Here is how I looked for the biaxial strain in its plane that brings the mean nearest-neighbour distance of InI (single layer) to 3.186 Å, within 0.002 Å. All runs used PBEsol in SIESTA. The setup allows runs at -1.6, -0.8, 0, +0.8 and +1.6 %, but not at any other setting.

The first run, at 0 %, gave 3.202 Å. Too high, but with only one run I couldn't tell which way to move. A second run at +0.8 % gave 3.194 Å. Drawing a straight line through the last two results puts the target near +1.60 %, so I went to the closest setting, +1.6 %, and got 3.186 Å. Since that falls inside the tolerance, no further runs were needed. In total it took three runs.